At which strain along [010] under uniaxial stress does the mean nearest-neighbour distance of Al2InP3 (Pmm2) reach 2.4059 Å, within 0.0006 Å? We answer this with calculations using r2SCAN in VASP. Runs are available at 0, +1, +2 and +3 % and at no other settings.

Our starting point is 0 %, which gives 2.3970 Å. Our current value is too low. Because stretching a crystal usually moves its atoms apart, the next run uses +1 %, and the result is 2.4021 Å.

The straight line through our last two points crosses the target near +1.7 %. Running at +2 %, the closest setting, gives 2.4061 Å. This result is close enough to the target, so the search stops after three runs.